Setting the mean nearest-neighbour distance of SiGe (Imm2) by adjusting the share of Ge replaced by C

Using PET-OMat-S as run in UPET 0.3.1, calculations are performed for SiGe (Imm2) at several values of the share of Ge replaced by C until its mean nearest-neighbour distance lies within 0.0300 Å of 1.7494 Å. For this question, the available settings are 0, 16.7, 66.7, 83.3 and 100 %. Runs at any setting in between cannot be made.

At 66.7 %, the first run gives a value of 2.0080 Å.

The value lies above the target. Since one run alone does not indicate the direction to take, a second calculation is done at 100 %, which gives 1.7675 Å.

The result of 1.7675 Å at 100 % is within the tolerance, and 100 % is taken as the answer. In all, two runs were needed.